# Which share of Ga replaced by In brings Al2Ga2AsP3 (Pm) to the desired formation energy

The question was at which share of Ga replaced by In the formation energy of Al2Ga2AsP3 (Pm) comes to -0.45 eV/atom, within 0.01 eV/atom. I answered it by calculations with PBEsol in VASP 6.6.1. Runs are possible only at the following settings: 0, 25, 50, 75 and 100 %.

The calculation at 50 %, the first of the series, gave -0.39 eV/atom.

Since the value was too high and the direction was not yet known, I made a second run at 25 %, obtaining -0.43 eV/atom.

This was a step in the right direction but not a sufficient one, so I went on to 0 %. It gave -0.45 eV/atom.

With this result the target is met within the tolerance, after three runs.